On the strain along [001] under uniaxial stress required for a given band gap of HfSnO4 (Cmmm)

This problem asks for the strain along [001] under uniaxial stress that brings the band gap of HfSnO4 (Cmmm) to 4.12 eV, within 0.01 eV. Each run is an HSE06@PBE calculation in GPAW 26.7.0. Before these calculations, the structures were relaxed with PBEsol. Only the settings -2.4, -1.2, 0, +1.2 and +2.4 % are available for the runs.

Starting at 0 %, the calculation gives 4.18 eV. The result lies above the target, and one run alone does not indicate the direction of change. A second run at -1.2 % gives 4.24 eV. Taking the last two runs and assuming a straight line, the target is expected near +1.2 %. The nearest possible setting is +1.2 %, and it gives 4.12 eV. The target is thus met within the tolerance, and the search concludes after three runs.